We're searching for the biaxial strain in the (0001) plane that gives WMo3Te7Se (P3m1) an in-plane stress of 1.786 GPa, plus or minus 0.200 GPa, by running r2SCAN+rVV10 in VASP at several settings. The set of possible runs is limited to -1.5, -0.75, +0.75 and +1.5 %.

At -1.5 %, the first calculation comes out at -2.587 GPa. The value so far is too low. We know that more stretching needs more tensile stress, so the next setting should lie on the side that corrects this. That points to +0.75 %, which gives 1.192 GPa. That went the right way without reaching the target. Going further, to +1.5 %, gives 2.331 GPa. The search ends without a match. Settings +0.75 % and +1.5 % are neighbours, and the target of 1.786 GPa lies between their results, but neither result is within the tolerance. The closer of the two is +1.5 %, at 2.331 GPa. Drawing a straight line between the two results, the target would be reached at about +1.14 %.